# AlGa2N3 (Imm2): solving for the share of Ga replaced by Sn that yields a given maximum gap near the Fermi level

We want to find the share of Ga replaced by Sn at which AlGa2N3 (Imm2) has a maximum gap near the Fermi level of 2.49 eV, give or take 0.05 eV. The runs use r2SCAN in VASP 6.6.1. Calculations are possible at 0, 5.56, 10 and 25 %, and at no other settings.

Our first setting is 5.56 %, which gives 2.64 eV. We are above the target, but one run does not give us a slope. At 10 %, the next run gives 2.46 eV. Since the value is within the tolerance, the workflow stops at this point.